**Finding the share of La replaced by Bi that gives LaInO3 (Pnma) a chosen lattice parameter a**

For LaInO3 (Pnma), the lattice parameter a depends on share of La replaced by Bi. Which value gives 6.0106 Å, within 0.0050 Å? LDA calculations in CP2K decide. For this search, the available settings are 0, 25, 50, 75 and 100 %. Values in between cannot be calculated.

We start at 0 %. The result is 5.9219 Å. The first run used the setting at one end of the range. Its result was too low. Only settings on one side remain, so 50 % comes next. It gives 5.9900 Å.

Next comes a linear estimate. The last two runs point to about 65 %. At 75 %, the closest setting, the result is 6.0022 Å. A straight line through the last two runs reaches the target near 92 %. The closest available setting is 100 %. It gives 6.0248 Å. Between 75 % and 100 % lies the target, 6.0106 Å. These two settings are neighbours. Yet neither result is within the tolerance. The nearer one is 75 %, giving 6.0022 Å. Drawing a straight line between them, the target is reached at about 84 %.